## Searching crystals of space group I-42m for a chosen mean nearest-neighbour distance

The task is to find, among 10 crystals of space group I-42m, one with a mean nearest-neighbour distance of 1.7470 Å, give or take 0.0200 Å. Each candidate is calculated in turn with r2SCAN in VASP 6.6.1. For every candidate, the mean atomic mass is already known:

```
candidate,mean atomic mass (u)
SrHfAl2O6,42
Li3PS4,23
GaInAu2S4,88
Li3VO4,17
Cu3SbTe4,103
LaLuGa2O6,55
LaLuIn2O6,64
CaBe3O4,16
LaLuAl2O6,46
ScTi2CuO6,30
```

Among crystals of space group I-42m, a higher mean atomic mass usually goes with a larger mean nearest-neighbour distance. The search uses this as a guide. We start with Li3PS4. The calculation gives 2.1965 Å. The result is too high. The next pick is CaBe3O4, with a lower mean atomic mass of 16 u. It returns 1.7391 Å. The result falls within the tolerance. This is the crystal the search set out to find.